Calculations with PET-OMAD-S (UPET 0.3.1) were used to establish which strain along [11-20] under uniaxial stress brings the density of TiVN2 (R-3m) to 5.956 g/cm³, with a tolerance of 0.006 g/cm³. At -2.4, -1.2, 0, +1.2 and +2.4 %, and at no other setting, runs could be performed.

At +2.4 %, the initial value is 5.897 g/cm³.

Given that stretching a crystal usually lowers its density, and that the value so far is too low, the next setting is +1.2 %. It gives 5.923 g/cm³.

A linear estimate from the last two points puts the target near -0.3 %, so the next run is at 0 %, the closest available setting. It yields 5.954 g/cm³.

Since this is within the tolerance, no further runs are needed, and the search is complete after three runs.